## Screening crystals of space group Imm2 that contain selenium for a target minimum direct gap

Among 10 crystals of space group Imm2 that contain selenium, one with a minimum direct gap within 0.080 eV of 1.448 eV is sought. Calculations are performed with r2SCAN in the unnamed code for a single candidate at a time. For each candidate, the volume per atom is available from earlier calculations. The values are as follows.

| candidate | volume per atom (Å³) |
|---|---|
| Cd5TeSe3S | 29.31 |
| In2Se2S | 29.01 |
| Mg5TeSe3S | 26.87 |
| Cd4HgTe4Se | 34.00 |
| MgSn2Pb2Se5 | 27.01 |
| Zn2CdSe3 | 24.60 |
| MgCdHg3Se5 | 28.72 |
| Al2Se2S | 24.38 |
| Mg2CdWSe6 | 30.81 |
| Zn4BeTe2Se3 | 23.81 |

For crystals of space group Imm2 that contain selenium, earlier results indicate that the minimum direct gap is mostly smaller where the volume per atom is larger. This trend is used to choose the next candidate. The first calculation, for Zn4BeTe2Se3, gives 1.753 eV. The value is above the target. A larger volume per atom is therefore sought, and Zn2CdSe3 (24.60 Å³) is calculated next, giving 1.461 eV. Accordingly, this is the crystal sought, and the search is concluded.